Share of Al replaced by Cd needed for a chosen lattice parameter a in ScAlN2 (P3m1)

This entry tracks a search for the share of Al replaced by Cd that brings the lattice parameter a of ScAlN2 (P3m1) to 3.284 Å, within 0.020 Å, using SevenNet-0 calculations in SevenNet 0.13.0. Bear in mind that we can only look at 0, 11.11, 16.67 and 25 %, since those are the settings for which runs can be done here.

The search begins at 25 %, which gives 3.623 Å.

The first run sat at one end of the available settings and its value came out too high. That leaves only the settings on one side, so the next run uses 16.67 %, which gives 3.358 Å.

Still short of the target, though in the right direction. A run further along, at 11.11 %, yields 3.332 Å.

A straight-line estimate through the last two runs lands at about 0.8 %. Since 0 % is the nearest available setting, that was run next, giving 3.285 Å.

That meets the target within the tolerance, which ends the search after four runs.